This search targets a transverse speed of sound of 2.374 km/s (within 0.070 km/s) among 13 crystals that contain germanium. I calculate candidates one by one with PET-OMat-S in UPET. Below, the candidates are listed with their mean atomic mass, which is already known.

| candidate | structure | mean atomic mass (u) |
|---|---|---|
| Ca3Si5Ge | R3 | 37 |
| Ta3GeN | Cmcm | 126 |
| TiNbGe4 | F222 | 72 |
| Si3GeO8 | C2 | 24 |
| CaY2Ge2 | P4/mbm | 73 |
| Si2Ge7Sn3 | Cm | 77 |
| W3Si4Ge2 | Cm | 90 |
| GeSn2Pb3 | P3m1 | 155 |
| GeSe | R3m | 76 |
| CoPtSiGe | Pmm2 | 89 |
| Si10GeSn8C | P1 | 66 |
| NiMoSiGe | Pmm2 | 64 |
| Ni2PdRuGe4 | Pm | 77 |

Since earlier results for crystals that contain germanium mostly pair a higher mean atomic mass with a lower transverse speed of sound, I use the mean atomic mass to pick which candidate to try.

I begin with W3Si4Ge2 and find a transverse speed of sound of 3.712 km/s. With the result above the target, I move to GeSn2Pb3, whose mean atomic mass of 155 u is higher. The calculation gives 1.267 km/s. A linear estimate from the last two points gives a mean atomic mass of about 126 u. I therefore calculate Ta3GeN, with 126 u the closest remaining, and get 2.343 km/s. This crystal matches the target of 2.374 km/s within the tolerance, so it is the one I was looking for. The search took three runs.